This search runs through 12 crystals of space group P6_3mc that contain antimony, one calculation at a time, until one has a band gap of 1.334 eV, within 0.060 eV. All calculations use HSE06 in VASP 6.6.1. Before these calculations, each structure was relaxed with another method, r2SCAN. To guide the choice, the table below gives the mean atomic mass of each candidate, which is known in advance.

| candidate | mean atomic mass (u) |
|---|---|
| Ga4SbAs3 | 78.18 |
| CaAuSb | 119.60 |
| LiMgSb | 51.00 |
| AlGaInSb3 | 96.13 |
| KGeSb | 77.83 |
| LiCdSb | 80.37 |
| CaAlSbO | 51.20 |
| KSnSb | 93.19 |
| Ga4SbP3 | 61.70 |
| LiZnSb | 64.69 |
| LiBeSb | 45.90 |
| Ga4SbN3 | 55.33 |

Earlier results for crystals of space group P6_3mc that contain antimony show that those with a higher mean atomic mass mostly have a smaller band gap. This trend guides the choice among the candidates. The first candidate is KGeSb, whose band gap comes out at 0.739 eV. This is too low, so the next candidate should have a lower mean atomic mass: Ga4SbN3, with 55.33 u. It gives 0.233 eV. With Ga4SbN3, the value went the wrong way despite the rule of thumb. Clearly the mean atomic mass is not the only factor, and the search continues. Since the value falls short, the search moves to LiBeSb, whose mean atomic mass of 45.90 u is lower. It gives 1.295 eV. The value now falls within the accepted range around the target, so this is the crystal the search was after.